Setting the biaxial strain in the (010) plane to reach a chosen volume per atom in ZnCd2C3N6 (C2/m)

The aim is to find the biaxial strain in the (010) plane that gives ZnCd2C3N6 (C2/m) a volume per atom of 12.409 Å³, to within 0.020 Å³. We run calculations with r2SCAN in the unnamed plane-wave code to find it. The runs are limited to -1, 0, +1 and +2 %.

The first result, at 0 %, is 12.282 Å³. The result was too low, so the setting had to change. From physics, stretching a crystal usually gives it more volume. This points to +1 %, which gave 12.402 Å³. So the target of 12.409 Å³ is met within the tolerance. It took two runs.